# Tuning the band gap of Ca2HN (P-3m1) by shear strain between [11-20] and [1-100]

For Ca2HN (P-3m1), I need the shear strain between [11-20] and [1-100] that brings the band gap to 1.648 eV, within 0.006 eV. The runs use PW91 in SIESTA. My choice is limited to 0, +1.5, +3 and +4.5 %.

First run, at 0 %: 1.760 eV. I started at one end of the available settings and the value was too high. Every remaining setting lies on one side. With +1.5 % the value is 1.721 eV. From a straight line through the last two runs: about +4.3 %. Next run at +4.5 %, the closest I can use. Result: 1.647 eV. This result is within the tolerance, so no further runs are needed.